### Finding the biaxial strain in the (0001) plane that gives CdSiN2 (R3m) a chosen maximum zone-centre phonon frequency without LO shift

The maximum zone-centre phonon frequency without LO shift of CdSiN2 (R3m) is to be brought to 1072.5 cm⁻¹, within 1.0 cm⁻¹, by a suitable choice of biaxial strain in the (0001) plane. The calculations use PBEsol in VASP 6.6.1. The choice is limited to -1, -0.5, 0, +0.5 and +1 %, since these are the only settings at which runs can be made.

A first run is made at 0 %. It gives 1063.0 cm⁻¹. The value is below the target, and a single run does not show which way to go. A second run at +1 % gives 1052.5 cm⁻¹. A straight line through the last two runs reaches the target at about −0.90 %. The nearest available setting is −1 %, which gives 1072.8 cm⁻¹. This meets the target: at −1 %, the result is 1072.8 cm⁻¹, after three runs in total.